## Searching elemental crystals for a target bulk modulus

Search over 13 elemental crystals for a bulk modulus of 145 GPa, within 10 GPa. One PET-MAD-S 1.6 calculation per candidate, run in UPET.

Each candidate's volume per atom is already known from earlier calculations, as listed below.

```
candidate  structure  volume per atom (Å³)
Re               fcc                 14.74
Mo               bcc                 15.81
Sb               bcc                 26.83
Nb             Fd-3m                 18.63
Ir               fcc                 14.29
Cu               hcp                 11.45
Pt               fcc                 15.42
Sb             Pm-3m                 29.27
Li               bcc                 21.36
Cs               bcc                117.58
Mg               fcc                 22.91
Al          P6_3/mmc                 15.99
In            P6/mmm                 26.32
```

The choice of candidates follows a trend seen earlier for elemental crystals. Those with a larger volume per atom mostly have a lower bulk modulus.

Run 1, Mg: 38 GPa. To bring the value up, Ir is chosen for its smaller volume per atom (14.29 Å³). Result: 273 GPa. From the last two results on a straight line, the target lies at about 18.99 Å³ in volume per atom. The run on Nb (18.63 Å³) gives 151 GPa. This crystal is the one that was looked for, and the search ends.